### Setting the transverse speed of sound of ZnSe (zinc blende) by varying the share of Zn replaced by Cd

For ZnSe (zinc blende), the share of Zn replaced by Cd giving a transverse speed of sound of 1.808 km/s (within 0.030 km/s) is determined by a series of PBEsol runs in VASP 6.6.1. Calculations are available for 0, 25, 50, 75 and 100 % only.

The search is started at 50 %, which gives 1.924 km/s. The value exceeds the target, but the direction of change cannot be told from a single run. A further run at 25 % gives 2.102 km/s. From the last two runs, a straight line suggests about 66 %. The closest setting available is 75 %, which yields 1.797 km/s. This result lies within the tolerance, so no further runs are made.